Calculations with r2SCAN in the unnamed plane-wave code are used to find at which pressure the lattice parameter a of KTi2BiO6 (Fm-3m) comes to 7.7088 Å, within 0.0050 Å. Calculations can be done at 0, 2, 4, 6 and 8 GPa only.

We start at 0 GPa. The result is 7.7829 Å.

The last result is too high, and pressure usually shortens the lattice parameters. The next setting is 4 GPa. It yields 7.7319 Å.

Drawing a straight line through the last two results gives about 5.8 GPa. At 6 GPa, the nearest setting, the result is 7.7081 Å.

That is close enough to 7.7088 Å. No further runs are needed.